Searching crystals that contain nitrogen for a target band gap

Among 12 crystals that contain nitrogen, we are looking for a band gap of 0.45 eV, within 0.06 eV, calculating one candidate after another with PBE in Quantum ESPRESSO. Below is the mean atomic mass for every candidate, known before the search starts.

```
candidate,mean atomic mass (u)
Sc3AlIn2N6 (C2/m),39.63
ScAl2InN4 (R-3m),33.72
ScGaInN3 (Cm),45.25
YAl2In2N5 (Cm),44.25
TaN (zinc blende),97.48
HfW5CN5 (P3m1),98.31
HfSi5N8 (I-4),30.78
AlGaPN (Pm),35.42
V4Ga2PN (P-3m1),48.52
ScNbN2O (Cmmm),36.38
Sc5Al3N8 (Pm),26.11
TaWN2 (P-3m1),98.20
```

Earlier results for crystals that contain nitrogen show that those with a higher mean atomic mass mostly have a smaller band gap. We use this to guide the choice.

Our first calculation, for AlGaPN, gives 0.00 eV. That is too low, so we moved to a crystal with a lower mean atomic mass: Sc5Al3N8, at 26.11 u. It gives 0.49 eV. So this is the crystal we were looking for, and the search ends after two runs.